### Which crystal to pick among crystals that contain zinc for a target band gap

Which of 10 crystals that contain zinc has a band gap of 0.79 eV, within 0.04 eV? The band gap was calculated with SCAN in VASP 6.6.1, one candidate at a time.

For reference, here is the formation energy of every candidate, taken from previous calculations.

| candidate | structure | formation energy (eV/atom) |
|---|---|---|
| ZnAuH2 | P4/mmm | 0.535 |
| ZnCd3N | Pm-3m | 0.535 |
| K2ZnO2 | Immm | −1.331 |
| Zn2TeSe | R3m | −0.598 |
| Zn2TeS | P3m1 | −0.628 |
| ZnBeSn2As4 | I-42m | −0.207 |
| MgZnTe2 | P-4m2 | −0.713 |
| SrMg2ZnIn | I4mm | −0.325 |
| TaZnO3 | cubic perovskite | −2.068 |
| ZnBePb2As4 | I-42m | −0.082 |

The choice is guided by earlier results for crystals that contain zinc. In these, crystals with a higher formation energy mostly have a smaller band gap. The search begins with SrMg2ZnIn, which gives 0.00 eV. Too low, so we looked for a lower formation energy. The choice is K2ZnO2, whose formation energy is −1.331 eV/atom, and the result is 0.78 eV. That settles it. This crystal is the one looked for, after two runs in total.